The basal-plane Drude plasma energy of TiCu (P4/nmm) depends on the biaxial strain in the (001) plane. The aim is a value of 4.381 eV, within 0.010 eV. The runs use PBEsol in the unnamed code. Calculations are available only at 0, +1, +2 and +3 %.

The first run is at 0 %. It gives 4.642 eV. A value that is too high came from the first run. That run used a setting at the end of the range. The remaining candidates all lie on one side. +2 % comes next. The result is 4.462 eV. By a straight line through the last two results, the target lies at about +2.9 %. Of the available settings, +3 % is nearest. It yields 4.388 eV. The target of 4.381 eV is reached within the tolerance. The search ends after three runs.

The table below lists all runs described above, in the order in which they were made.

| strain (%) | basal-plane Drude plasma energy (eV) |
|---|---|
| 0 | 4.642 |
| 2 | 4.462 |
| 3 | 4.388 |